**Looking through crystals that contain gallium for the right band gap**

I went looking among 14 crystals that contain gallium for one with a band gap of 3.043 eV (tolerance 0.100 eV), running VASP 6.6.1 with AM05 on one candidate after another. The structures themselves come from an earlier relaxation with r2SCAN. These are the candidates, each with its known mean atomic mass:

| candidate | mean atomic mass (u) |
|---|---|
| Ga3In5Ir4 (P-43m) | 129.3 |
| AlGa2In2Sb5 (R3m) | 100.5 |
| Ga2HgSe4 (I-4) | 93.7 |
| AlGa2In3Te6 (Cm) | 106.4 |
| Al3Ga2InTe6 (Cm) | 91.7 |
| GaAlN2 (Cm) | 31.2 |
| Ga2CdS4 (spinel) | 54.3 |
| Ga2GeO5 (C2/c) | 36.5 |
| Ga2O3 (R-3c) | 37.5 |
| GaInAsP (Pmc2_1) | 72.6 |
| AlGa2In2P5 (R3m) | 55.1 |
| AlGaPN (Pmm2) | 35.4 |
| Al2GaCd3Bi3Te3 (Cm) | 122.6 |
| GaIn5P6 (P3m1) | 69.1 |

From what we already know about crystals that contain gallium, a smaller band gap usually comes with a higher mean atomic mass. That guided the next pick.

I began with Ga2HgSe4 and found a band gap of 0.980 eV. That was too low. I tried GaAlN2 next, with a mean atomic mass of 31.2 u, which is lower, and found 2.988 eV. So this one fits, and I did not need to look further.